We want to find the share of In replaced by Ga that brings the film height of InSe (single layer) to 5.387 Å, give or take 0.010 Å, using MACE-MPA-0 in MACE 0.3.16. Runs can be done at 0, 25, 50, 75 and 100 %, but not at any setting in between or beyond.

A first calculation at 25 % yields 5.360 Å. We are below the target, and with only one run we cannot say which way to go. Trying 75 % gives 5.075 Å. This took us further from the target, so we switch sides and run at 0 %. The result is 5.393 Å. That falls close enough to 5.387 Å, and the search is done. Interpolation between the runs places exactly 5.387 Å at about 4.5 %.